# Finding the strain along [0001] under uniaxial stress that gives Al5GaN6 (P3m1) the wanted density

At which strain along [0001] under uniaxial stress does Al5GaN6 (P3m1) have a density of 3.83 g/cm³? We accept a deviation of 0.01 g/cm³. The calculations use PET-MAD-S 1.6 in UPET. Pick the setting from this list: -2.4, -1.2, 0, +1.2 and +2.4 %. Other values cannot be run.

First we calculate at +2.4 %. This gives 3.72 g/cm³.
The value so far is too low. Since stretching a crystal usually lowers its density, we move to 0 %. It gives 3.78 g/cm³.
A straight line through the last two runs reaches the target at about -2.0 %. The nearest available setting is -2.4 %. It gives 3.83 g/cm³.
The result is within the tolerance. The search is done.